For SiSn (P-6m2), the share of Sn replaced by Pb is sought at which the lattice parameter a equals 4.2466 Å within 0.0020 Å. The search uses r2SCAN as implemented in VASP 6.6.1. The available runs are restricted to 0, 5.56, 12.5 and 25 %.

The search begins at 0 %, where the value is 4.2323 Å.

Next is 12.5 %, which gives 4.2469 Å. It was chosen because the first run, at an extreme of the range, gave a value below the target, so only one side of the range was left to search.

That lies within tolerance of the target of 4.2466 Å, and the search stops after two runs.

Interpolation between the results puts the setting for exactly 4.2466 Å at approximately 12.24 %.